The question is which strain along [0001] under uniaxial stress brings the mean nearest-neighbour distance of Ga4As3P (R3m) to 2.4354 Å within 0.0020 Å. I calculate this with PBE in VASP. Runs were possible only at -4.5, -3, -1.5 and 0 %, so the answer is limited to these settings.

The first run, at -3 %, gives 2.4195 Å. The last result was too low. Since stretching a crystal usually moves its atoms apart, the target lies toward 0 %, and that run gave 2.4464 Å. From a straight line through the last two points, the target should lie at about -1.2 %. The closest setting I can use is -1.5 %, and it gives 2.4365 Å. This result is within the tolerance, which ends the search after three runs.